Finding a crystal with a wanted maximum zone-centre phonon frequency without LO shift among crystals that contain arsenic

Sought: a crystal among 14 crystals that contain arsenic with a maximum zone-centre phonon frequency without LO shift of 673 cm⁻¹, to within 10 cm⁻¹. Calculations use PET-OMat-S in UPET, one candidate after another. Earlier calculations give the bulk modulus of each candidate, as listed below.

| candidate | structure | bulk modulus (GPa) |
|---|---|---|
| PdAs2O6 | P-31m | 133.74 |
| Ga7As2P3N2 | Imm2 | 83.64 |
| AlGa6As4P3 | R3m | 66.47 |
| Cd2AsCl | P3m1 | 23.86 |
| Ga5Sb2As2P | R3m | 53.81 |
| Ga7SbAs6 | I-4m2 | 56.55 |
| Al8SbAs2P5 | R3m | 71.58 |
| Mo2AsP | Pmc2_1 | 173.72 |
| In4SbAs2P | Cm | 46.07 |
| Ga2In2SbAs3 | Pm | 48.95 |
| Zn2Pb2As3P | C2 | 48.94 |
| Al2Ga4As5P | Cm | 64.36 |
| In5SbAs4 | I-4m2 | 45.62 |
| Ga4SbAs2N | Pmm2 | 63.35 |

Among crystals that contain arsenic, a higher bulk modulus mostly goes with a higher maximum zone-centre phonon frequency without LO shift, according to earlier results. The choice of candidate follows this.

Al8SbAs2P5 comes first. Its maximum zone-centre phonon frequency without LO shift is 454 cm⁻¹. That lies below the target. Choosing a higher bulk modulus leads to PdAs2O6, at 133.74 GPa, which gives 678 cm⁻¹. This crystal meets the target within the tolerance, which ends the search.